The aim is to find which of 8 crystals that contain gallium has a formation energy of -2.408 eV/atom, within 0.080 eV/atom. The formation energy is calculated for one candidate at a time with PBEsol in VASP 6.6.1. The mean nearest-neighbour distance of each candidate is known from earlier calculations and is listed below.

| candidate | structure | mean nearest-neighbour distance (Å) |
|---|---|---|
| GaIn3Cd2O8 | R-3m | 2.101 |
| Al2Ga5Bi3As4 | R3m | 2.528 |
| Ga3As2P | Cc | 2.388 |
| La2Al3Ga3Pd3Pt | P3m1 | 2.696 |
| ScGaN2 | Pmn2_1 | 1.980 |
| Al2GaInO6 | R32 | 1.933 |
| VGaO4 | P-42_1m | 1.813 |
| YGaO3 | cubic perovskite | 2.053 |

In earlier results for crystals that contain gallium, the mean nearest-neighbour distance and the formation energy mostly rise together: a larger mean nearest-neighbour distance comes with a higher formation energy. This is used to select candidates. The first calculation, for Al2Ga5Bi3As4, yields a formation energy of -0.100 eV/atom. Above target. Next is Al2GaInO6, chosen for its smaller mean nearest-neighbour distance (1.933 Å), with the result -2.398 eV/atom. The calculation for Al2GaInO6 gives -2.398 eV/atom, which meets the target of -2.408 eV/atom after two runs.